Finding the volume per atom that gives Te (diamond) the wanted pressure

The question for Te (diamond) is at which volume per atom its pressure reaches 3.9 GPa, within 0.2 GPa. I am answering it with RPBE calculations in the unnamed code. For this question I am limited to the settings 42.376, 44.302, 46.228 and 48.154 Å³, and I cannot place runs between them.

My first calculation was at 48.154 Å³. The result is 0.0 GPa. The value so far was too low. Since a smaller volume means a higher pressure, I moved to 44.302 Å³, on the side this points to, and obtained 2.4 GPa. From a straight line through the two most recent points, the target should be near 41.9 Å³. Running at 42.376 Å³, the closest available setting, gives 4.0 GPa. With that, the target of 3.9 GPa is met within the tolerance, after three runs in total.